**Finding a crystal with a set effective electron mass among crystals of space group Fm-3m**

Which of 11 crystals of space group Fm-3m reaches an effective electron mass of 1.586 mₑ, within 0.050 mₑ? We answer this with PBE in VASP, calculating one candidate at a time.

From earlier calculations, the band gap of every candidate is known:

```
candidate	band gap (eV)
Sr2ZnMoO6	2.132
Li3Sb	0.707
K2NiF6	1.677
Ba2TaSbO6	1.855
Cs2TlBiBr6	1.751
Cs3PBr6	2.562
AsF3	2.247
HfTiGe2O6	1.664
Mg2ZrTiO6	1.061
K2NbSbO6	1.999
Na3Sb	0.401
```

This trend holds for crystals of space group Fm-3m in earlier results: as the band gap gets larger, the effective electron mass mostly gets larger. It guides which candidate comes next.

The search begins with Mg2ZrTiO6, which gives 0.268 mₑ. The result falls short of the target. We pick Sr2ZnMoO6, with a larger band gap of 2.132 eV, and obtain 1.579 mₑ. The result falls within the tolerance of the target, so this crystal is the one sought, found after two runs.